Out of 11 crystals of space group I-42d, we look for a crystal whose minimum optical phonon frequency comes to 115 cm⁻¹, allowing 7 cm⁻¹. Its minimum optical phonon frequency is computed candidate by candidate with PBEsol in Quantum ESPRESSO. The mean nearest-neighbour distance of every candidate is already known from earlier calculations, as the following table shows.

```
candidate	mean nearest-neighbour distance (Å)
LiPN2	1.75
CuBS2	2.01
GeO2	1.76
BeGeN2	1.79
ZnGeN2	1.91
CuSbN2	2.04
InBN2	1.75
SiO2	1.62
TlAgSe2	2.62
B2SeC	1.77
SnO2	1.95
```

In earlier results for crystals of space group I-42d, a larger mean nearest-neighbour distance has mostly been accompanied by a lower minimum optical phonon frequency. We use this trend to decide which of the candidates to examine.

1. Our first calculation is for GeO2, and it returns a minimum optical phonon frequency of 144 cm⁻¹.
2. Because the last value is too high, the next candidate should have a larger mean nearest-neighbour distance. ZnGeN2, at 1.91 Å, is chosen and yields 166 cm⁻¹.
3. The result for ZnGeN2 moved away from the target, against the rule of thumb, so the mean nearest-neighbour distance is clearly not all that counts. The search continues nonetheless. Being above the target, the result points toward a larger mean nearest-neighbour distance, so we calculate CuBS2 (2.01 Å) and find 102 cm⁻¹.
4. If the last two results are joined by a straight line, the target falls at a mean nearest-neighbour distance of about 1.99 Å. The nearest candidate still available is SnO2, at 1.95 Å, with a result of 113 cm⁻¹.

This is within the tolerance around the target of 115 cm⁻¹, so the crystal sought has been found.